Tuning the minimum optical phonon frequency of SrAl4 (I4/mmm) through the strain along [001] under uniaxial stress

At which strain along [001] under uniaxial stress does SrAl4 (I4/mmm) attain a minimum optical phonon frequency of 62.5 cm⁻¹ within 2.0 cm⁻¹? I address this question with PBE in VASP. Only the settings -3, -1.5, 0, +1.5 and +3 % could be computed, so the answer has to be chosen from among them.

My first run, at +3 %, gives 75.6 cm⁻¹.

I began at an extreme of the setting range and obtained a value above the target. That left settings on one side only, and I continued with +1.5 %, which yielded 69.4 cm⁻¹.

A straight line through the last two runs reaches the target at about -0.2 %. The nearest available setting is 0 %, which gives 62.0 cm⁻¹.

This matches the target of 62.5 cm⁻¹ within the tolerance, so I stopped the search after three runs.

Below, the runs appear in the order of their execution.

| strain (%) | min. optical phonon at Γ (cm⁻¹) |
|---|---|
| 3 | 75.6 |
| 1.5 | 69.4 |
| 0 | 62.0 |